This section looks for a bulk modulus of 91 GPa, to within 9 GPa, among 11 crystals of space group P-3m1. The bulk modulus of each candidate is computed separately with PBEsol in VASP 6.6.1. Values of the mean nearest-neighbour distance for all candidates were available from earlier calculations and are collected below.

```
candidate	mean nearest-neighbour distance (Å)
AlIn2P3	2.626
Mg4ZnCdO6	2.131
CdPb2Te2S	2.984
Li2CdAg3	2.691
MgZnCdO3	2.166
Y3In2Ag	3.141
Zr2TaC2N	2.266
Ti3MoSi2	2.563
Ca3SeS2	2.847
CaCd2Sb2	2.931
HfTaN2	2.237
```

Earlier results for crystals of space group P-3m1 show that those with a larger mean nearest-neighbour distance mostly have a lower bulk modulus. This trend guides the choice of candidates.

A first calculation for Ca3SeS2 gives 58 GPa.

Being below the target, this calls for a smaller mean nearest-neighbour distance. Li2CdAg3, at 2.691 Å, gives 66 GPa.

A straight line through the last two results puts the target at a mean nearest-neighbour distance of about 2.203 Å. Of the remaining candidates, HfTaN2 comes nearest (2.237 Å) and gives 305 GPa.

Joining the last two results by a straight line gives about 2.644 Å as the mean nearest-neighbour distance for the target. AlIn2P3, with 2.626 Å, is nearest among those left and gives 91 GPa.

This result lies within the tolerance, so this crystal is the one looked for.